## A target band gap among crystals that contain phosphorus

The goal is to find, among 11 crystals that contain phosphorus, a crystal with a band gap of 0.912 eV. A deviation of 0.040 eV is accepted. The band gap of each candidate is computed separately with TM in VASP. The atomic positions and cell shapes were taken from a prior r2SCAN relaxation.

The known mean atomic mass of each candidate is given in the following table.

<table>
<tr><th>candidate</th><th>mean atomic mass (u)</th></tr>
<tr><td>AlSiP (R3m)</td><td>28.68</td></tr>
<tr><td>SrPdP (P6_3/mmc)</td><td>75.00</td></tr>
<tr><td>AlGeP (P3m1)</td><td>43.53</td></tr>
<tr><td>InSiP (R3m)</td><td>57.96</td></tr>
<tr><td>Ga4In3P7 (R3m)</td><td>60.01</td></tr>
<tr><td>GaSiP (R3m)</td><td>42.93</td></tr>
<tr><td>TlSiP (R3m)</td><td>87.81</td></tr>
<tr><td>WP2 (C2/m)</td><td>81.93</td></tr>
<tr><td>In2CdGeP4 (I-42m)</td><td>67.32</td></tr>
<tr><td>CaFePF (P4/nmm)</td><td>36.47</td></tr>
<tr><td>HfCu2P2 (P-3m1)</td><td>73.51</td></tr>
</table>

Among crystals that contain phosphorus, a higher mean atomic mass mostly goes with a smaller band gap. The search uses this rule to choose the next candidate.

1. Candidate one is TlSiP. Its calculated band gap is 0.000 eV.
2. The result falls short of the target. So we choose InSiP, whose mean atomic mass is lower at 57.96 u. Its result is 0.913 eV.

This crystal meets the requirement. The search ends after two runs.